Finding the pressure at which ZnSe (zinc blende) has the wanted minimum direct gap

The question for ZnSe (zinc blende) is at which pressure its minimum direct gap reaches 1.28 eV, within 0.01 eV. We answer it with PBEsol+D3(BJ) calculations in GPAW 26.7.0. Before these calculations, the structures had already been relaxed with PBEsol. We can run the calculation at 0, 0.5, 1, 1.5 and 2 GPa, but not at settings between these values.

At 2 GPa, the starting point, the result is 1.40 eV. The first run already used the setting at the end of the range, and its value came out too high. Only settings on one side remain, so the next run used 1.5 GPa, which gave 1.37 eV. From a linear estimate through the last two points, the target lies near 0.00 GPa. We ran the closest available setting, 0 GPa, and obtained 1.28 eV. The value is within the tolerance, and we stopped the search at this point, after three runs in total.

Here is the full list of runs described in this section, in the order in which they were carried out.

| pressure (GPa) | minimum direct gap (eV) |
|---|---|
| 2 | 1.40 |
| 1.5 | 1.37 |
| 0 | 1.28 |